Tuning the density of Sr2HfRuO6 (I4/m) by changing the biaxial strain in the (100) plane

In this example we wanted to know at which biaxial strain in the (100) plane the density of Sr2HfRuO6 (I4/m) reached 7.047 g/cm³, within 0.020 g/cm³. We answered this with PBEsol calculations in VASP. We could only run calculations at -2, -1, 0, +1 and +2 %, so we limited the search to these settings.

We began with a run at -1 %, which gave 7.298 g/cm³. At this point the value was too high. We knew that stretching a crystal usually lowers its density, so we chose +1 % as the next setting, on the side that this pointed to. It gave 7.135 g/cm³.

We drew a straight line through the last two results. It crossed the target at about +2.1 %, so we ran the nearest available setting, +2 %, and got 7.055 g/cm³. That result fell within the tolerance of the target, and we ended the search after three runs.